Below, 8 crystals with the rock-salt structure are examined one at a time until one has a minimum direct gap within 0.20 eV of 5.13 eV. Each minimum direct gap is calculated with rev-vdW-DF2 in Quantum ESPRESSO. Earlier calculations give the mean nearest-neighbour distance for every candidate, as shown in the following table.

| candidate | mean nearest-neighbour distance (Å) |
|---|---|
| PbSe | 3.084 |
| LiCl | 2.554 |
| PbTe | 3.262 |
| GeTe | 2.992 |
| NaBr | 2.982 |
| NaF | 2.336 |
| NaI | 3.226 |
| BN | 1.753 |

We rely on a trend seen in earlier results for crystals with the rock-salt structure. Those with a larger mean nearest-neighbour distance mostly have a smaller minimum direct gap.

For the first candidate, NaI, the minimum direct gap comes out as 3.61 eV.

Since the value falls short of the target, NaBr was taken next because of its smaller mean nearest-neighbour distance of 2.982 Å. The result is 4.09 eV.

The last two results, joined by a straight line, suggest a mean nearest-neighbour distance of about 2.453 Å. Among those left, LiCl (2.554 Å) is closest. The result is 6.37 eV.

No candidate was found. Going by the results collected and the rule used to choose candidates, a crystal that meets the target would have a mean nearest-neighbour distance between 2.554 Å and 2.982 Å. None of the candidates still untried falls there. The best result, 4.09 eV, belongs to NaBr.